Adjusting pressure to reach a target band gap for AlB4As2N3 (Cm)

The aim is to find the pressure at which the band gap of AlB4As2N3 (Cm) reaches 0.49 eV, within 0.03 eV. This is determined with rev-vdW-DF2 calculations in VASP. Runs are available at 0, 1, 2 and 4 GPa and at no intermediate or further settings.

A first run at 4 GPa results in 0.00 eV.

The first run used a setting at one end of the available range, and the result was too low. Only settings on one side are therefore left, and 2 GPa was run next. It gave 0.16 eV.

Continuing in the same direction to 0 GPa gives 0.50 eV, as the previous step was too short.

This is within the tolerance, so the search ends after three runs.

The interpolated setting that gives exactly 0.49 eV is about 0.06 GPa.